### Pressure needed for the target lattice parameter c of Zr2HfNbO8 (R-3m)

The task is to find the pressure giving Zr2HfNbO8 (R-3m) a lattice parameter c of 34.746 Å, to within 0.020 Å. Runs are done with PBEsol in VASP. Only the settings 0, 2.5, 5 and 7.5 GPa are available for runs.

Starting at 0 GPa gives 34.805 Å. So far the result is too high, and pressure usually shortens the lattice parameters. The search therefore moves to 5 GPa, giving 34.585 Å. The last two runs, joined by a straight line, point to about 1.3 GPa. The nearest setting available is 2.5 GPa, which gives 34.692 Å. The search ends without a match. Between the neighbouring settings 0 GPa and 2.5 GPa the result crosses 34.746 Å, but neither falls within tolerance. 2.5 GPa comes closest, with 34.692 Å, and a straight line between the two gives about 1.3 GPa.